Using the unnamed code and PBEsol, we sought the share of Ba replaced by Sr at which the density of BaO (NiAs type) comes to 5.189 g/cm³, with a tolerance of 0.060 g/cm³. Runs are available only at 0, 33.3, 66.7, 83.3 and 100 %.

Starting at 66.7 %, we obtain 5.661 g/cm³. That is too high, and one run does not show which way to go, so a second run follows at 33.3 %. It gives 6.057 g/cm³.

Since the last step led away from the target, a run at 83.3 % on the opposite side follows, yielding 5.439 g/cm³. Continuing in the same direction to 100 % gives 5.206 g/cm³, since the last step was not enough. The target, 5.189 g/cm³, is met within tolerance, and the search ends.